The aim is to find which of 8 crystals of space group Cmm2 has a shear modulus of 78.80 GPa, within 2.00 GPa. The shear modulus is calculated with LDA in VASP, one candidate at a time.

Earlier calculations provide the formation energy for every candidate. These values are collected in the following table.

| candidate | formation energy (eV/atom) |
|---|---|
| ZnGa2Se2S2 | -0.707 |
| ZnIn2Se2S2 | -0.632 |
| Ga2In2SbP3 | -0.191 |
| Sc2ZnSe2S2 | -1.281 |
| AlGa3P2N2 | -0.496 |
| TiTaW2 | -0.019 |
| ZnCd3Te2Se2 | -0.444 |
| ZnAl2Se2S2 | -0.946 |

The search is guided by a trend seen in earlier results for crystals of space group Cmm2, where a higher formation energy mostly comes with a higher shear modulus.

The search starts with ZnCd3Te2Se2. Its calculated shear modulus is 17.89 GPa.

The value is below the target. The next candidate therefore has a higher formation energy: TiTaW2, at -0.019 eV/atom, gives 77.68 GPa.

This crystal is therefore the one that was looked for, and the search ends here.